### Uniaxial stress of Zr3CN (R-3) as a function of strain along [0001] under uniaxial stress: locating a target value

The aim is to find the strain along [0001] under uniaxial stress at which the uniaxial stress of Zr3CN (R-3) reaches -4.7 GPa, to within 0.5 GPa. This is answered with PBEsol calculations in the unnamed plane-wave code. Calculations can be run only at the following settings: -1.6, -0.8, +0.8 and +1.6 %.

Run one is made at +0.8 % and gives 2.3 GPa. The value so far is too high. Since more stretching needs more tensile stress, the next setting lies on the side this indicates, and -1.6 % gives -4.7 GPa. With this the target of -4.7 GPa is met to within tolerance, and no further runs are needed.